# Which of the crystals of three elements comes closest to the wanted band gap

Among 10 crystals of three elements, one is sought whose band gap equals 1.39 eV to within 0.10 eV. Candidates are calculated one by one with PBE+D3(BJ) in GPAW. The crystal structures were relaxed beforehand with PBE. For all candidates, the mean atomic mass is known in advance. The values are as follows.

```
candidate  structure  mean atomic mass (u)
ZnCd3O4        Pm-3m                    58
AlSbO4        P3_121                    35
Ga2AsN          P3m1                    57
Ba3La2Bi3      P-4m2                   165
Si3GeO8         C2/m                    24
GaIn2P3         P3m1                    65
Li2AgSb         Cmcm                    61
Al3As2P         Imm2                    44
CeZnCu          Imm2                    90
Si2GeO6         C222                    25
```

Among crystals of three elements, a higher mean atomic mass has mostly gone with a smaller band gap in earlier results. The choice of candidates follows this.

1. Starting with Si3GeO8, the result is 3.55 eV.
2. A value above the target calls for a higher mean atomic mass. The choice is GaIn2P3, whose mean atomic mass is 65 u, and its result is 0.43 eV.
3. A straight line through the two most recent points reaches the target at a mean atomic mass of roughly 52 u. The nearest candidate left is Ga2AsN, at 57 u, and its result is 0.00 eV.
4. The value for Ga2AsN went against the rule of thumb, away from the target. This shows that the mean atomic mass does not account for everything. The search carries on. A value below the target calls for a lower mean atomic mass. The choice is AlSbO4, whose mean atomic mass is 35 u, and its result is 2.68 eV.
5. By a linear estimate from the last two results, the target corresponds to a mean atomic mass near 46 u. Al3As2P, with 44 u, is the closest remaining candidate and gives 1.46 eV.

The target was 1.39 eV. This crystal meets it within the tolerance, so the search stops here.